At which biaxial strain in the (001) plane does the mean nearest-neighbour distance of CrAlW2N2 (P4mm) reach 2.1619 Å, within 0.0004 Å? This is answered by calculations with PBEsol in Quantum ESPRESSO 7.5. We can perform runs at -1.5, -1, -0.5 and 0 %, but at no other settings.

The first run, at −1 %, gives 2.1563 Å. The value so far is too low. Since stretching a crystal usually moves its atoms apart, the next run moves to −0.5 %, which gives 2.1591 Å. Assuming a straight-line dependence through the last two runs, the target would be met at about 0.00 %. At 0 %, the nearest available setting, the result is 2.1621 Å. The deviation from the target is now within the tolerance. The search therefore ends after three runs.